At which biaxial strain in the (0001) plane does the density of CaZn2Sb2 (P-3m1) come to 5.49 g/cm³, within 0.01 g/cm³? We settle this by calculations with r2SCAN in GPAW. Calculations are available only at the following settings: -1.5, -1, -0.5 and 0 %.

The first run, at 0 %, gives 5.41 g/cm³.

The value so far is too low. Since stretching a crystal usually lowers its density, the next setting to try is -0.5 %, which gives 5.45 g/cm³.

A straight line through the last two runs reaches the target at about -1.00 %. The nearest available setting is -1 %, which gives 5.49 g/cm³.

With that, the target is met within the tolerance, and the search ends.